Dependence of the bulk modulus of Mn3Ge (Pm-3n) on share of Mn replaced by Nb

This section finds the share of Mn replaced by Nb giving Mn3Ge (Pm-3n) a bulk modulus of 187.72 GPa, within 3.00 GPa, using PBEsol calculations in the unnamed code. The data set contains runs at 0, 33.3, 66.7, 83.3 and 100 % and at no other settings.

The search starts at 66.7 %, which gives 207.86 GPa. Since the result exceeds the target and one run cannot show the trend, 33.3 % is tried next. Result: 231.06 GPa. Fitting a straight line to the last two results puts the target near 96 %. The run at 100 %, the closest available setting, gives 188.34 GPa. This is within the tolerance, and the search ends.